The aim here is to find the pressure at which the band gap of AlAgS2 (I-42d) equals 3.706 eV to within 0.007 eV. The calculations use HSE12 as implemented in VASP. Calculations are available only at 0, 1, 2 and 3 GPa.

The initial run is made at 0 GPa and gives 3.562 eV. A value that is too low at the extreme setting of the range leaves only one direction open. The search continued with 2 GPa and obtained 3.659 eV. From a linear estimate through the last two points, the target lies at about 3.0 GPa. The next run therefore uses 3 GPa and gives 3.705 eV. The result is close enough to 3.706 eV to lie within the tolerance, so the search stops here.